## Finding the pressure at which Bi2S2O (P4/nmm) reaches a target band gap

Target: a band gap of 1.28 eV ± 0.01 eV for Bi2S2O (P4/nmm). Runs with HSE06+D3 in VASP vary the pressure until the target is met. Runs are possible only at 0, 2, 4 and 8 GPa.

The first try uses 4 GPa and yields 1.18 eV. That is too low. One run does not show which way to go, so a second run follows at 2 GPa. It gives 1.23 eV. A linear estimate places the target at about 0.0 GPa. Since 0 GPa is the nearest available setting, the next run uses it and gives 1.28 eV. With this result inside the tolerance, the search ends. It takes three runs in all.

Here are the runs, listed in the order in which they were carried out.

| pressure (GPa) | band gap (eV) |
|---|---|
| 4 | 1.18 |
| 2 | 1.23 |
| 0 | 1.28 |